Crystals of space group I2_12_12_1: matching a target band gap

The task is to find which of 12 crystals of space group I2_12_12_1 has a band gap of 3.6 eV, within 0.1 eV. The band gap is calculated for one candidate at a time, with HSE06 in the unnamed plane-wave code. Relaxation of the structures was done first, with r2SCAN.

Known values of the mean atomic mass for the candidates are these.

| candidate | mean atomic mass (u) |
|---|---|
| LiGaSeS | 46.9 |
| ZnSnAsP | 72.5 |
| SnSeS | 76.6 |
| MgSnAsP | 62.2 |
| MgSiAsP | 39.6 |
| Zn2HgTe3 | 119.0 |
| MgGeAsP | 50.7 |
| CdSnAsP | 84.3 |
| AlAgTeSe | 85.4 |
| ZnGeAsP | 61.0 |
| ZnHg2Te3 | 141.6 |
| ZnSiAsP | 49.8 |

Among crystals of space group I2_12_12_1, a higher mean atomic mass mostly goes with a smaller band gap. Earlier results show this. The choice of candidate follows from it.

A first calculation for CdSnAsP gives 0.7 eV. The value falls short. A lower mean atomic mass should help. LiGaSeS has 46.9 u and gives 3.7 eV. It matches the target of 3.6 eV. The search stops after two runs.